## Finding a crystal with the required lattice parameter a among crystals with the cubic perovskite structure

Problem: which of the 10 crystals with the cubic perovskite structure has a lattice parameter a of 5.9585 Å, to within 0.0700 Å? The lattice parameter a is calculated with r2SCAN in GPAW, one candidate at a time.

The table gives the known mean atomic mass of each candidate.

| candidate | mean atomic mass (u) |
|---|---|
| NaCdCl3 | 48 |
| SrSnS3 | 61 |
| NaGeI3 | 95 |
| KPbCl3 | 71 |
| CsCaCl3 | 56 |
| NaNbO3 | 33 |
| CsHgF3 | 78 |
| RbPbBr3 | 106 |
| BaTiO3 | 47 |
| KZnF3 | 32 |

Earlier results suggest that, for crystals with the cubic perovskite structure, a higher mean atomic mass usually comes with a larger lattice parameter a, so we choose accordingly.

Starting with KZnF3, the calculated lattice parameter a is 4.0459 Å. The value is too low. Moving to a higher mean atomic mass, NaGeI3 (95 u) gives 5.8443 Å. A linear estimate from the last two results gives a mean atomic mass of roughly 99 u. The closest remaining candidate is RbPbBr3, at 106 u, which gives 5.9238 Å. That matches the target within the tolerance, and the search is complete after three runs.